### NiSi2 (fluorite): finding the biaxial strain in the (001) plane that gives the wanted volume per atom

At what biaxial strain in the (001) plane does the volume per atom of NiSi2 (fluorite) come to 13.304 Å³ within 0.010 Å³? I determined this with WC calculations in SIESTA. The available runs cover -1.5, -0.75, 0, +0.75 and +1.5 % and nothing in between.

At 0 % the result is 13.191 Å³.

With the value too low, I used what is known from physics: stretching a crystal usually gives it more volume. That pointed me to +1.5 %, and the run gave 13.311 Å³.

This result meets the target within the tolerance, and two runs were enough.